# Which crystal fits? A target mean nearest-neighbour distance among crystals of space group C2 that contain arsenic

There are 12 crystals of space group C2 that contain arsenic to choose from. We look for one with a mean nearest-neighbour distance of 2.7913 Å, within 0.0400 Å. The mean nearest-neighbour distance is calculated with PET-OMat-S in UPET, one candidate at a time. We already have the mean atomic mass of each candidate. The table shows these values.

| candidate | mean atomic mass (u) |
|---|---|
| Zn2Ge2As3P | 66 |
| Ga5As2P3 | 59 |
| LuSbAs | 124 |
| K4Na4SiGe3As8 | 55 |
| Zn2Sn2As3P | 78 |
| Zn2Si2As3P | 55 |
| Zn2Pb2As3P | 100 |
| ZnSiSbAs | 73 |
| Al6Sb2AsP3 | 48 |
| LiGaAs2O7 | 31 |
| Mg2Si2As3P | 45 |
| LiAlAs2O7 | 27 |

Earlier data on crystals of space group C2 that contain arsenic help here. In these, the mean nearest-neighbour distance is mostly larger where the mean atomic mass is higher. This tells us which candidate to try. LiAlAs2O7 is calculated first. Its mean nearest-neighbour distance is 1.7506 Å. This is too low. So we pick a crystal with a higher mean atomic mass: LuSbAs, with 124 u. It gives 2.8156 Å. The value agrees with 2.7913 Å within the tolerance. So this crystal is the one we wanted.